This section describes a search over 11 crystals with the wurtzite structure. The target is a lattice parameter c of 7.0639 Å, with a tolerance of 0.0700 Å, and each lattice parameter c is computed with PBEsol+D3(BJ) in SIESTA 5.4.2, one candidate at a time. Below are the candidates together with their known mean atomic mass.

| candidate | mean atomic mass (u) |
|---|---|
| SiC | 20.0 |
| GaN | 41.9 |
| CdS | 72.2 |
| InN | 64.4 |
| GaAs | 72.3 |
| InP | 72.9 |
| BN | 12.4 |
| GaP | 50.3 |
| ZnS | 48.7 |
| InAs | 94.9 |
| AlN | 20.5 |

Earlier results for crystals with the wurtzite structure show that those with a higher mean atomic mass mostly also have a larger lattice parameter c. We used this to guide the choice of candidates.

We start with CdS, which gives 6.6648 Å.

The last result falls short, so we go to InP, where the mean atomic mass is higher (72.9 u). The calculation gives 6.7939 Å.

Since the value is too low, the next choice is InAs, with a higher mean atomic mass of 94.9 u. Its result is 7.0358 Å.

Since this crystal meets the target, we stop here.